I am looking for the pressure at which the c-axis lattice thermal conductivity at 300 K of GaN (wurtzite) comes to 271.4 W/(m K) (within 4.0 W/(m K)), using PBEsol in VASP. For this question I am limited to the settings 0, 4, 8 and 12 GPa, and I cannot place runs between them.

My first calculation was at 0 GPa. The result is 215.5 W/(m K). First run: extreme setting, value too low. Remaining settings lie on one side. Run at 8 GPa gives 270.5 W/(m K). This result lies within the tolerance, and I ended the search at this point.